# Search over pressure for the wanted volume per atom of Hf3Nb2N5 (R-3m)

The question for Hf3Nb2N5 (R-3m) is at which pressure its volume per atom reaches 10.98 Å³, within 0.02 Å³. We are answering it with PBEsol calculations in VASP 6.6.1. Only 0, 3, 6 and 12 GPa are open to us as settings for the runs.

We started at 6 GPa and got 10.77 Å³. So far the result is too low. Since pressure lowers the volume per atom, we moved to 0 GPa next, and that gave 10.98 Å³. This meets the target of 10.98 Å³ within the tolerance, and the search is finished.